## Finding a wanted estimated Vickers hardness among crystals that contain germanium

Which of 17 crystals that contain germanium has an estimated Vickers hardness of 4.8 GPa, within 0.5 GPa? I calculate the estimated Vickers hardness with PET-OMat-S in UPET, one candidate at a time. Earlier calculations give the bulk modulus of each candidate, listed in the table below.

```
candidate           bulk modulus (GPa)
Si8Ge3C5 (Cm)                   128.35
Ge2SnN4 (Pm)                    106.47
Si8GeSn3 (P1)                    67.16
Si3GeC2 (C222_1)                145.30
Si4Ge2SnC3 (I-4m2)              113.82
Si3Ge5 (P-43m)                   68.79
Si3Ge7 (Imm2)                    65.25
SiGe (Pm)                        72.49
SiGeSnN4 (Pm)                   145.42
Si5Ge4Sn3 (P31m)                 58.27
SiGeSn2 (Imm2)                   49.49
Si3GeC2 (P6_3mc)                136.08
Si3GeSnC3 (P3m1)                130.17
Si4Ge3C (P-43m)                  91.05
Si5GeC4 (Imm2)                  163.47
Si5Ge3 (Pmm2)                    74.12
Ge7Sn5 (R3)                      47.18
```

I choose the next candidate using a trend from earlier results: in crystals that contain germanium, a higher bulk modulus mostly comes with a higher estimated Vickers hardness.

First I calculate Si3GeC2 (P6_3mc), which gives 8.8 GPa. That is too high, so I turn to a crystal with a lower bulk modulus: Si4Ge3C, whose bulk modulus is 91.05 GPa. It gives 7.6 GPa. The result lies above the target. Next I take Si3Ge7, with a lower bulk modulus of 65.25 GPa, and obtain 7.3 GPa. Since the value is too high, I choose a crystal with a lower bulk modulus, namely Ge7Sn5 at 47.18 GPa. Its result is 4.5 GPa. This crystal meets the requirement, so no further candidates need to be checked.